We want to find the biaxial strain in the (100) plane at which Sb2S3 (Pnma) has a strain normal to the plane of -1.2 %, give or take 0.1 %. To find it, we run r2SCAN+D3(BJ) calculations in VASP. The available settings are limited to -1.5, -0.75, +0.75 and +1.5 %.

Our first try is at +0.75 %, which gives -0.6 %.

Our current value is too high, and a crystal that is stretched in a plane usually gets thinner across it. The search therefore moves to +1.5 %, which gives -1.2 %. This is close enough to the target, and no further runs are needed.